At what strain along [0001] under uniaxial stress does the density of Sc2AlInN4 (R-3m) come to 5.43 g/cm³ (within 0.01 g/cm³)? To find out, we ran PET-OMat-S calculations in UPET. The available settings are -2, -1, 0, +1 and +2 %, and no others can be run.

At +1 %, the first calculation gives 5.33 g/cm³. Given that stretching a crystal usually lowers its density, and with the last value too low, the search moves on to 0 %. That run gives 5.37 g/cm³. The step helped but did not get us there, so we push on to -2 %, which gives 5.43 g/cm³. That lands within the tolerance, so we are done after three runs.